# Searching crystals that contain zinc for a wanted value of longitudinal speed of sound

Out of 9 crystals that contain zinc, the aim was to find one with a longitudinal speed of sound of 5.219 km/s, allowing 0.070 km/s. Candidates were calculated one after another with rVV10 in the unnamed plane-wave code. The mean nearest-neighbour distance of each candidate was already known from earlier calculations and is listed below.

| candidate | structure | mean nearest-neighbour distance (Å) |
|---|---|---|
| ZnCdC2N4 | R-3m | 1.50 |
| ZnWO4 | P2/c | 1.89 |
| ZnPbS2 | P6_3mc | 2.49 |
| Zn2HgS3 | P1 | 2.37 |
| ZnGa2SiAs4 | I-42m | 2.44 |
| ZnAlGaSiAs4 | I-4 | 2.44 |
| ZnCdC2N4 | P-3m1 | 1.50 |
| Zn5HgS6 | P1 | 2.38 |
| ZnAl2SiAs4 | I-42m | 2.44 |

Among crystals that contain zinc, earlier results showed that the longitudinal speed of sound was mostly lower where the mean nearest-neighbour distance was larger. The search followed this trend.

A first run was made for ZnCdC2N4 (P-3m1), giving 5.454 km/s.

Since the last result was too high, a candidate with a larger mean nearest-neighbour distance was taken. For ZnWO4 (1.89 Å), 5.260 km/s was obtained.

With the value inside the tolerance around the target of 5.219 km/s, this crystal was the answer, found after two runs.